**Which of the crystals that contain scandium has the wanted formation energy**

The target is a formation energy of -1.15 eV/atom, with a tolerance of 0.05 eV/atom, among 15 crystals that contain scandium. Each candidate is calculated separately with PET-OMAD-S in UPET 0.3.1. Here is the mean atomic mass for all candidates, which was known beforehand.

| candidate | structure | mean atomic mass (u) |
|---|---|---|
| LuScS3 | Pnma | 63.2 |
| Sc2Al3Ga3N8 | Pm | 30.8 |
| ScAl4GaN6 | P3m1 | 25.6 |
| ScNbSi2 | Pmn2_1 | 48.5 |
| ScAl6GaN8 | Pm | 24.3 |
| YSc3InN5 | R3m | 40.9 |
| YScInN3 | P3m1 | 48.5 |
| CaScGeH | P-6m2 | 39.7 |
| LaScSi | I4/mmm | 70.7 |
| ScAl2InN4 | Pmm2 | 33.7 |
| Y3Sc2InSb6 | P3m1 | 100.2 |
| Sc3Ta3Al2N2 | Amm2 | 76.0 |
| ScAl2InN4 | Cm | 33.7 |
| Sc2GeTe2SeS | Imm2 | 75.5 |
| ScTi2N3 | Immm | 30.5 |

The choice follows a trend seen in earlier results for crystals that contain scandium: those with a higher mean atomic mass mostly have a higher formation energy as well. First up is CaScGeH. Its formation energy comes out at -0.59 eV/atom. To bring the value down, the next candidate has a lower mean atomic mass: ScAl4GaN6 (25.6 u). The result is -1.35 eV/atom. A linear estimate from the last two points places the target near a mean atomic mass of 29.3 u. The nearest candidate left is ScTi2N3 (30.5 u), which gives -2.01 eV/atom. This run on ScTi2N3 did not follow the expected trend, so the mean atomic mass is not the only thing that counts. The search continues. Since the value falls short, a candidate with a higher mean atomic mass comes next. That is ScAl2InN4 (Pmm2) (33.7 u), which gives -1.07 eV/atom. The last result lies above the target. Going to a lower mean atomic mass, the choice is Sc2Al3Ga3N8 with 30.8 u, giving -1.18 eV/atom. This is close enough to -1.15 eV/atom, and the search ends here after five runs.